Which of 14 crystals that contain aluminium reaches a band gap of 1.73 eV? A deviation of up to 0.10 eV is accepted. The candidates are calculated one after the other, using r2SCAN+D3(BJ) in the unnamed plane-wave code.

Known mean atomic masses of the candidates:

```
candidate           mean atomic mass (u)
AlInP2 (R3m)                        50.9
AlGa2Tl3TeSe5 (Cm)                 108.5
Zn2AlAgS4 (I-42m)                   49.2
Al2CuAgS4 (I-42m)                   44.2
GaAlP2 (R3m)                        39.7
Al3Ga5Se8 (P3m1)                    66.3
Al2In2S5O (C2)                      46.0
YAl3O6 (R3)                         26.6
LaScAl2O6 (P-3m1)                   33.4
AlCuTe2 (I-42d)                     86.4
LaYAl2O6 (I-42m)                    37.8
AlB3N4 (Imm2)                       14.4
Ca2AlAgS4 (I-42m)                   42.9
Al3Ga2InN6 (P31m)                   34.9
```

Among crystals that contain aluminium, a higher mean atomic mass mostly goes with a smaller band gap. Earlier results show this. The search uses it as a guide.

First, Al3Ga5Se8 is tried. Its band gap is 1.38 eV.

The last result is too low. A crystal with a lower mean atomic mass is next. This is AlInP2, with a mean atomic mass of 50.9 u. It gives 1.66 eV.

Its value meets the target of 1.73 eV within the tolerance. The search stops with this crystal.